**Finding the share of Ag replaced by Pd that gives Ag (fcc) the wanted mean nearest-neighbour distance**

Goal: the share of Ag replaced by Pd that brings the mean nearest-neighbour distance of Ag (fcc) to 2.84 Å, within 0.01 Å. Each run is a calculation with LDA in Quantum ESPRESSO 7.5. For reference, the settings that can be run are 0, 25, 50, 75 and 100 %. Values in between cannot be computed directly.

At 100 % the result is 2.72 Å. The starting point was the extreme setting, and the value it produced was too low. Because no setting lies further out, the remaining candidates are all on one side. Running 50 % gives 2.75 Å. Still short of the target in the same direction. The run at 25 % gives 2.80 Å. A linear estimate from the last two points puts the target near 5 %. I run at 0 %, the closest setting, and get 2.83 Å. This lies within the tolerance of the target, so the search ends here.

The table below lists all runs described above, in the order in which they were made.

<table>
<tr><th>share replaced (%)</th><th>mean nearest-neighbour distance (Å)</th></tr>
<tr><td>100</td><td>2.72</td></tr>
<tr><td>50</td><td>2.75</td></tr>
<tr><td>25</td><td>2.80</td></tr>
<tr><td>0</td><td>2.83</td></tr>
</table>